Find which of 10 films with (110) faces has an ionisation energy within 0.100 eV of 5.802 eV. Each candidate is calculated in turn, using r2SCAN in VASP. The geometries used here come from relaxations with PBE. From earlier calculations, the band gaps of the candidates are as follows.

| candidate | crystal structure | film | band gap (eV) |
|---|---|---|---|
| Rb2BrCl(110) | P4/mmm | 8.7 Å | 4.588 |
| ZnTe(110) | zinc blende | 19.7 Å | 1.921 |
| Ba2YTaO6(110) | Fm-3m | 6.0 Å | 2.651 |
| Ge6P2N4O3(110) | – | 9 Å, P at the surface | 0.716 |
| NaCl(110) | rock salt | 18.1 Å | 5.144 |
| AgCl(110) | rock salt | 11.9 Å | 1.529 |
| Ta2O5(110) | Cmmm | 14.9 Å | 2.715 |
| Ge6As2N4O3(110) | – | 9 Å, As at the surface | 0.528 |
| HfSiO4(110) | I4_1/amd | 11.7 Å | 5.053 |
| SrCa2F6(110) | – | 10 Å, F at the surface | 7.271 |

For films with (110) faces, earlier results show the ionisation energy is mostly higher where the band gap is larger. That points the way.

The first candidate is NaCl(110). Its ionisation energy comes out at 6.582 eV. Above target, so the next candidate has a smaller band gap. This is Ta2O5(110), at 2.715 eV, giving 6.774 eV. For Ta2O5(110) the value moved the wrong way, so the band gap is clearly not the only factor. The search carries on. Since the value exceeds the target, we choose a smaller band gap: Ge6P2N4O3(110) (0.716 eV), which gives 5.742 eV. This is the crystal we were looking for, so the search ends here.